# The volume per atom of RuO4 (C2/c) as a function of the biaxial strain in the (001) plane

For RuO4 (C2/c), the goal is a volume per atom of 14.987 Å³ within 0.020 Å³, and PET-MAD-S 1.6+D3(BJ) calculations in UPET 0.3.1 are used to find the biaxial strain in the (001) plane that achieves it. Runs were possible at -1, 0, +1 and +2 % and at no other settings, which limits the question to these points.

We begin at 0 %, which yields 15.169 Å³.

The value so far was too high. Because stretching a crystal usually gives it more volume, the next run used -1 %, which gave 14.994 Å³. After two runs, the setting -1 % gives 14.994 Å³, which meets the target of 14.987 Å³.